Our aim is an effective electron mass of 1.50 mₑ for ZrHfO4 (Pc), within 0.01 mₑ, by choosing the pressure. We find the right setting through r2SCAN calculations done with the unnamed plane-wave code. All structures had first been relaxed with PBE, and the calculations were then done on those structures. We are restricted here to a fixed set of settings, namely 0, 1.5, 3 and 4.5 GPa.

Our starting point is 0 GPa. There the result is 1.68 mₑ. Too high at the first, end-of-range setting. That leaves settings on one side only. The next, 1.5 GPa, gives 1.59 mₑ. If we draw a straight line through the last two results, it meets the target near 3.0 GPa. We therefore run at 3 GPa, the closest available setting, and obtain 1.50 mₑ. With this, the target of 1.50 mₑ is met within the tolerance, and we stop.